Here the target is a Poisson's ratio of 0.2431 for Ga4SbAs2P (P-42m), within 0.0010, and the quantity we vary is the share of Ga replaced by Al. Calculations are done with PBE in the unnamed plane-wave code. Keep in mind that calculations are available only at 0, 25, 50, 75 and 100 %, so the answer has to be one of these settings.

The first run, at 75 %, gives 0.2497. This is too high, and one run does not tell us which way to go. A second run at 100 % gives 0.2556. From the last two runs, a linear estimate gives roughly 47 %. The closest available choice is 50 %, where we find 0.2435. That is within the tolerance, which ends the search after three runs.

All runs discussed so far are collected below in the order in which they were made.

| share replaced (%) | Poisson's ratio |
|---|---|
| 75 | 0.2497 |
| 100 | 0.2556 |
| 50 | 0.2435 |